This search looks among 11 crystals of space group Cm for one whose effective electron mass equals 0.39 mₑ, within 0.01 mₑ. Candidates are calculated one after the other with r2SCAN+D3(BJ) in the unnamed code. The crystal structures used here were relaxed beforehand with r2SCAN. Before the search begins, the minimum direct gap of each candidate is taken from earlier calculations and listed in the table that follows.

```
candidate    minimum direct gap (eV)
Sc3AlGa2N6                       2.6
Al2GaInO6                        3.2
Zn3Al2SnO8                       2.4
ScInO3                           3.2
AlGa3P2N2                        0.8
La3LuO6                          4.3
Ga2In4As3P3                      0.6
AlIn3AsP3                        1.4
Mg3Al2SnO8                       3.7
ScAl2InO6                        4.0
Mg2Zn3CdO6                       1.6
```

The choice of candidates is guided by earlier results for crystals of space group Cm: there, a larger minimum direct gap mostly comes with a larger effective electron mass.

The first candidate is ScInO3, with a calculated effective electron mass of 0.35 mₑ. To bring the value up, the next candidate should have a larger minimum direct gap. The choice is ScAl2InO6, at 4.0 eV, which gives 0.38 mₑ. With this result inside the tolerance, the crystal is identified, and the workflow stops after two runs.